**Finding the share of Br replaced by I that gives CdSnBr4 (C2/m) a target band gap**

We look for the share of Br replaced by I at which CdSnBr4 (C2/m) has a band gap of 1.559 eV, within 0.009 eV, using LDA calculations in GPAW. All structures were taken after a relaxation with rev-vdW-DF2. Calculations are available only at the following settings: 0, 25, 50, 75 and 100 %.

Starting at 50 %, the run gives 1.589 eV.

The result exceeds the target. A second run at 100 %, needed to find the direction, yields 1.507 eV.

Drawing a straight line through the last two results puts the target near 68 %. At the nearest setting, 75 %, the result is 1.543 eV.

No available setting reaches the tolerance. The results for 50 % and 75 %, which are neighbours, lie on either side of the target of 1.559 eV. Choosing the closer one gives 75 % with 1.543 eV. On a straight line between them the target lies at about 66 %.